This search asks at which pressure the minimum direct gap of Mg3H4Se5 (P-3m1) reaches 2.64 eV, within 0.03 eV. r2SCAN+D3(BJ) calculations in GPAW answer it. We take the crystal structures from relaxations carried out with PBE+D3(BJ). Runs exist only at the following settings: 0, 2, 4 and 6 GPa.

The first run, at 0 GPa, gives 3.15 eV. A value that is too high at the outermost setting leaves only one direction open. The search therefore tries 4 GPa next and obtains 2.82 eV. The last two runs, joined by a straight line, point to about 6.2 GPa. The closest available setting, 6 GPa, gives 2.63 eV. The result is close enough to the target, and no further run is needed.